Here the search runs over 14 crystals that contain aluminium. The aim is an effective hole mass of 0.372 mₑ, within 0.040 mₑ, and each candidate is calculated separately with GLLB-SC in GPAW 26.7.0. The geometry of each crystal comes from an earlier relaxation with PBEsol, which is a different method from the one used here. Previous calculations provide the band gap for all candidates. They are shown in the table that follows.

| candidate | structure | band gap (eV) |
|---|---|---|
| YAl7N8 | Cmmm | 5.6 |
| CaZrAl2O6 | R32 | 6.5 |
| Al2GaSb3 | I-4m2 | 1.3 |
| Al2GaAs3 | I-4m2 | 2.2 |
| GaAl3As4 | P-4m2 | 2.5 |
| Al2InSb3 | Imm2 | 1.7 |
| AlGa5N6 | P3m1 | 3.6 |
| Al2GaInO6 | R3 | 5.5 |
| Al3GaSb4 | P-4m2 | 1.5 |
| Al3InP4 | P-43m | 3.0 |
| ScAl3N4 | C2/m | 4.2 |
| AlGa2InAs4 | P-4m2 | 1.0 |
| Al4As3P | Cm | 2.9 |
| AlBAs2 | P3m1 | 0.6 |

For crystals that contain aluminium, previous results indicate that the band gap and the effective hole mass tend to rise together, those with a larger band gap mostly having a larger effective hole mass. We use this to pick candidates. For Al2GaAs3, the first candidate, the calculation gives an effective hole mass of 0.228 mₑ. The result lies below the target. We therefore turn to a crystal with a larger band gap, namely GaAl3As4 (2.5 eV), and obtain 0.245 mₑ. Since the value is too low, the next candidate is Al4As3P, with a larger band gap of 2.9 eV. Its result is 0.385 mₑ. This crystal is therefore the one we were looking for.